Finding the biaxial strain in the (001) plane that sets the volume per atom of AlInAsP (Pmm2)

Target: a volume per atom of 25.1 Å³ for AlInAsP (Pmm2), within 0.1 Å³. Setting: biaxial strain in the (001) plane. Method: PBE in ABINIT. Calculations are available only at -1.2, 0, +1.2 and +2.4 %.

The search begins at +2.4 %, with a result of 25.4 Å³. The value so far is too high. Since stretching a crystal usually gives it more volume, the next run uses 0 %. It gives 24.9 Å³. A straight line through the last two points meets the target near +1.0 %. We take +1.2 %, the nearest setting, which gives 25.1 Å³. It matches the target of 25.1 Å³ within the tolerance. No further runs are needed.

Below, the runs appear in the order in which they were carried out.

```
strain (%)	volume per atom (Å³)
2.4	25.4
0	24.9
1.2	25.1
```